# Pressure required for a target lattice parameter a of SrZrFe2O6 (P4/mmm)

Target: a lattice parameter a of 3.6363 Å for SrZrFe2O6 (P4/mmm), within 0.0040 Å, set by pressure. Runs use PBEsol in VASP. Settings other than 0, 4, 8, 12 and 16 GPa are not available.

A first run at 8 GPa yields 3.6526 Å. So far the value is too high, and pressure usually shortens the lattice parameters. This points to 12 GPa, which gives 3.6337 Å. The result is within the tolerance, so the search stops here, after two runs.